# Setting the volume per atom of TiC (rock salt) through the strain along [111] under uniaxial stress

The volume per atom of TiC (rock salt) is to be brought to 10.078 Å³, within 0.004 Å³. The required strain along [111] under uniaxial stress is found by runs with r2SCAN, done in the unnamed code. Runs are possible only at -1.5, -1, -0.5 and 0 %.

The search is started at 0 %. The result is 10.132 Å³. The present value is too high. The side to search is set by a known relation: stretching a crystal usually gives it more volume. Accordingly -0.5 % is used. It yields 10.104 Å³.

A straight line through the last two results points to about -0.96 %. The closest available setting, -1 %, gives 10.076 Å³. This lies within the tolerance of the target. The search is finished after three runs.